## Share of Ga replaced by Al required for a target lattice parameter a in GaP (zinc blende)

The question considered is which share of Ga replaced by Al brings the lattice parameter a of GaP (zinc blende) to 5.435 Å, with a tolerance of 0.002 Å. It is answered by PBEsol calculations in VASP. Results exist for the settings 0, 25, 50, 75 and 100 % only. Intermediate settings were not computed.

At 75 %, the initial calculation yields 5.463 Å. The value is higher than required. A second run, at 100 %, is needed to see which way it changes, and it gives 5.471 Å. As the previous step increased the distance from the target, the next run is at 25 %, on the opposite side. It yields 5.446 Å. The change was in the correct direction but too small, so the search continues to 0 %, which gives 5.436 Å. This is within the tolerance, and the search ends here.